## Ti2PTe2 (single layer): finding the share of Ti replaced by Zr that gives the wanted lattice parameter a

Our target is a lattice parameter a of 3.783 Å for Ti2PTe2 (single layer), within 0.010 Å. We vary the share of Ti replaced by Zr and calculate each setting with PBEsol in VASP. At present the workflow accepts just the settings 0, 25, 50, 75 and 100 %.

The first result is 3.583 Å, at 0 %. Because the first run starts at the end of the available range and falls short of the target, the search continues only on the remaining side. Setting 25 % follows and yields 3.635 Å. A straight line through the last two runs reaches the target at about 96 %. The nearest available setting is 100 %, and it gives 3.782 Å. The value is close enough to 3.783 Å, so no further runs follow.